Which of 11 crystals of three elements has a minimum direct gap of 2.386 eV, to within 0.080 eV? To answer this, the minimum direct gap is calculated candidate by candidate with HLE16, using VASP. The structures used here were not relaxed in the present calculations but had previously been relaxed with r2SCAN. To guide the search, we use the mean atomic mass, which is known for each candidate and is shown below.

| candidate | structure | mean atomic mass (u) |
|---|---|---|
| Al2Ga3P5 | R3m | 41.8 |
| PbTiO3 | P4mm | 60.6 |
| GaIn3O6 | R3 | 51.0 |
| Ga5As3P2 | R3m | 63.5 |
| LaTaO4 | Cmc2_1 | 64.0 |
| BiVO4 | I4_1/a | 54.0 |
| La3NbO7 | Cmcm | 56.5 |
| Mg2TeS | R-3m | 52.1 |
| FeAsSe | P2_1/c | 69.9 |
| Al2Ga3N5 | R3m | 33.3 |
| Mg2TeS | I-42d | 52.1 |

For crystals of three elements, earlier results indicate that a higher mean atomic mass mostly comes with a smaller minimum direct gap, so the next candidate is picked accordingly.

For Al2Ga3N5, with which the search opens, the result is 3.263 eV. Since the result lies above the target, we turn to a crystal with a higher mean atomic mass, namely Al2Ga3P5 at 41.8 u. It gives 2.440 eV. With this value inside the tolerance, the crystal sought has been found, and the search ends after two runs.